The band gap of SnO2 (rutile) is to be brought to 3.8 eV, within 0.2 eV, by choosing the share of Sn replaced by Zr. The calculations use VASP with r2SCAN. Calculations can be done at 0, 25, 50, 75 and 100 % and at no other setting.

The search begins at 25 %, with a result of 2.5 eV. This is too low, and one run does not show which way to go, so a second run is made at 75 %. It gives 3.2 eV.

The last change went the right way without reaching the target. Continuing to 100 % gives 4.1 eV. The search ends without a setting within the tolerance. Between 75 % and 100 %, which are adjacent, the result crosses 3.8 eV, and 100 % comes closest with 4.1 eV. Interpolating linearly between them gives roughly 92 %.